The aim was to find which of 14 crystals of four elements has a volume per atom of 15.33 Å³ to within 0.70 Å³. Candidates were calculated one after another with UPET at the PET-OMat-S level. The table below summarizes the mean atomic mass of the candidates, which was known prior to the search.

| candidate | structure | mean atomic mass (u) |
|---|---|---|
| Ni5Ru3Si2Ge2 | P3m1 | 66.51 |
| YAg2B2C | I4/mmm | 56.38 |
| CoNi3Cu8Ag4 | P3m1 | 73.43 |
| SiGeSnN4 | Pm | 39.35 |
| Mg4TeSeS2 | P3m1 | 45.99 |
| Hf2Ti2VSi3 | Pm | 73.49 |
| Al3Ga3Sb5P | P3m1 | 77.49 |
| Cs2LiSbI6 | Fm-3m | 115.59 |
| Al2In2BN5 | R3m | 36.44 |
| MgCdC2O6 | R-3 | 25.67 |
| CaMgHfGe2 | Cmmm | 77.63 |
| Zn2CuSnO4 | C2/m | 47.13 |
| MnNiB2P2 | Pm | 32.87 |
| Ti2W2CN | I-4m2 | 81.57 |

The choice of the next candidate was based on earlier results for crystals of four elements, according to which a higher mean atomic mass is mostly accompanied by a larger volume per atom. The search was started with Al3Ga3Sb5P, giving 28.61 Å³. This result is too high, so a crystal with a lower mean atomic mass was chosen next: Al2In2BN5, whose mean atomic mass is 36.44 u. It gave 11.79 Å³. Fitting a straight line to the last two results pointed to a mean atomic mass of about 45.08 u. Next was Mg4TeSeS2, with 45.99 u, the nearest available. Result: 26.59 Å³. A straight line through the last two results put the target at a mean atomic mass of about 38.72 u. Of the candidates left, SiGeSnN4 came nearest, at 39.35 u, and gave 13.30 Å³. The search was ended without a match after four runs. From the results obtained and the rule used to guide the search, the wanted crystal would be expected to have a mean atomic mass between 39.35 u and 45.99 u, but none of the untried candidates falls within this interval. The closest value was found for SiGeSnN4, at 13.30 Å³.